**Mean nearest-neighbour distance of Si2Ge3SnN8 (Imm2) as a function of biaxial strain in the (001) plane**

The biaxial strain in the (001) plane at which the mean nearest-neighbour distance of Si2Ge3SnN8 (Imm2) reaches 1.9230 Å, within 0.0009 Å, is sought by calculations with PET-OMat-S in UPET. The available settings are limited to -2, -1, 0, +1 and +2 %.

A first run is made at 0 % and gives 1.9286 Å. Because stretching a crystal usually moves its atoms apart, and the value so far is too high, the search was moved to -1 %. A value of 1.9233 Å was found. With this, 1.9230 Å is reached within the tolerance, and no further setting is tried.